Among 11 crystals of space group Pmm2, a crystal with an effective electron mass within 0.02 mₑ of 0.30 mₑ is sought. Each candidate is calculated in turn with r2SCAN, using VASP 6.6.1.

Values of the band gap for all candidates were available from earlier calculations and are collected below.

```
candidate	band gap (eV)
Zr2AlAgO6	2.10
Mg3ZnSeS3	3.28
AlIn3SbP3	0.72
Mg2Hg2Te3S	0.77
AlGa3Sb3P	0.42
YSc2InN4	1.17
LiHf2AlO6	2.86
Cd4TeSe2S	0.82
AlIn5As6	0.40
ScTaPb2O6	2.95
TiSnPb2O6	2.75
```

Among crystals of space group Pmm2, a larger band gap has mostly gone with a larger effective electron mass in earlier results, and the search uses this as a guide. The first candidate is AlIn5As6, with an effective electron mass of 0.03 mₑ. Being below the target, this calls for a larger band gap. TiSnPb2O6, at 2.75 eV, gives 0.37 mₑ. Joining the last two results by a straight line gives about 2.27 eV as the band gap for the target. Zr2AlAgO6, with 2.10 eV, is nearest among those left and gives 0.50 mₑ. Against the rule of thumb, the value for Zr2AlAgO6 departs from the target. The band gap is therefore only a partial guide, and the search continues. Being above the target, this calls for a smaller band gap. Mg2Hg2Te3S, at 0.77 eV, gives 0.11 mₑ. A straight line through the last two results puts the target at a band gap of about 1.42 eV. Of the remaining candidates, YSc2InN4 comes nearest (1.17 eV) and gives 0.31 mₑ. With a result inside the tolerance, this is the crystal sought, found after five runs.